Using PBE in CP2K 2026.2, we look for the biaxial strain in the (001) plane that brings the volume per atom of GaAs (zinc blende) to 24.21 Å³, within 0.04 Å³. Runs are available at -1.5, -0.75, 0, +0.75 and +1.5 % and at no other setting, so the answer must be one of these.

Our first setting is 0 %. It gives 24.00 Å³. The last value is too low, and stretching a crystal usually gives it more volume. So we step to +0.75 %, where the calculation returns 24.22 Å³. The result matches 24.21 Å³ within the tolerance, which ends the search.